The density of states near the Fermi level of Ti2NbAl3 (P-3m1) depends on the thickness of a film with (10-10) faces, and the task is to find the setting at which it equals 0.88 states/eV per atom within 0.01 states/eV per atom. All calculations use PBE in FLEUR MaX-R8.1. Before these calculations, the structures were relaxed with a different method, PBEsol. Runs can be carried out only at 3.9, 7.8, 11.7 and 15.6 Å, so the answer has to be found among these settings.

The first calculation, at 15.6 Å, gives 0.78 states/eV per atom. The search began at one of the two extreme settings, and the value obtained there was too low. This leaves only the settings on a single side as options, and 7.8 Å was run next. It gave 0.88 states/eV per atom. This result lies close enough to the target, so no further runs are needed.